# Selection among crystals that contain arsenic by volume per atom

The aim is to find, among 11 crystals that contain arsenic, a crystal whose volume per atom equals 32.161 Å³ to within 0.800 Å³. Candidates are evaluated successively by r2SCAN+rVV10 calculations with VASP.

The table below lists the previously known mean atomic mass of each candidate.

```
candidate      structure  mean atomic mass (u)
BaPbAsCl            Pmm2                   114
Ca3BiAs            Pm-3m                    81
Al2SbAs              R3m                    63
AlBAsN               R3m                    32
NaSn2As2            R-3m                    82
AlBSbAs             P3m1                    59
AlGa2As2N           Imm2                    55
TiCoAs      half-Heusler                    61
Al3In2As4N           R3m                    62
AlSbAsP              R3m                    64
BAsO4                I-4                    25
```

Within crystals that contain arsenic, a higher mean atomic mass has mostly been found together with a larger volume per atom in previous results, and this observation informs which candidate is examined next.

The first candidate is NaSn2As2, with a calculated volume per atom of 25.432 Å³. The result being too low, the search proceeds to BaPbAsCl, whose mean atomic mass of 114 u is higher. It returns 32.449 Å³. This crystal is therefore the one sought, and the search ends after two runs.